Al4CuRu (C2/m): adjusting strain along [100] under uniaxial stress to reach a chosen volume per atom

This search fixes the strain along [100] under uniaxial stress for which Al4CuRu (C2/m) reaches a volume per atom of 13.77 Å³, give or take 0.01 Å³. Calculations: PBEsol, VASP. The only settings we can calculate are -3, -1.5, 0, +1.5 and +3 %.

Starting point 0 %. Result: 13.85 Å³. The current value is too high. Because stretching a crystal usually gives it more volume, the search continues with -1.5 % and gets 13.77 Å³. The value is close enough to 13.77 Å³, so the search closes after two runs.